## Solution: the pressure needed for a given density of SnTe (rock salt)

The task is to find the pressure at which SnTe (rock salt) has a density of 6.254 g/cm³, to within 0.040 g/cm³. The density is calculated with PBE in GPAW. Keep in mind that the crystal can be computed at 0, 1.5, 3 and 6 GPa only.

We start at 3 GPa. The result is 6.674 g/cm³. It is known that pressure raises the density. Since the value so far is too high, this points the search toward 1.5 GPa, and that setting gives 6.477 g/cm³. From a straight line through the two latest points, the target should be near -0.2 GPa. At 0 GPa, the nearest possible setting, we get 6.258 g/cm³. The search is therefore complete after three runs, with the result within the tolerance.